Finding the pressure that gives WO3 (ReO3 type) a desired volume per atom

At which pressure does the volume per atom of WO3 (ReO3 type) come to 13.79 Å³, within a tolerance of 0.05 Å³? To answer this, a series of PET-OMat-S calculations was run in UPET. Calculations are available only at 0, 5, 10 and 20 GPa, so the answer can be given only in terms of these settings.

Starting at 0 GPa, the first run returns 14.35 Å³. It is established that pressure lowers the volume per atom. As the value found up to this point is too high, the search continued at 10 GPa, where the calculation gave 13.76 Å³.

This falls within the tolerance around the target of 13.79 Å³, so the search closes after two runs. Between the runs already made, the value of exactly 13.79 Å³ would be reached at roughly 9.49 GPa, according to an interpolation.